Finding the right pressure for a target lattice parameter a of TiNbMo4 (P2/m)

The question here: at what pressure does the lattice parameter a of TiNbMo4 (P2/m) reach 2.7763 Å, within 0.0010 Å? We answer it with PBE calculations in VASP 6.6.1. Only the settings 0, 1.5, 3 and 6 GPa can actually be computed here.

The first run, at 0 GPa, gives 2.8018 Å. So far the result is too high. We know that pressure usually shortens the lattice parameters. That points us to 3 GPa, and this run gives 2.7885 Å. From a linear estimate, the target should lie near 5.8 GPa. The closest setting available is 6 GPa, giving 2.7763 Å. That meets the target, so we stop after three runs.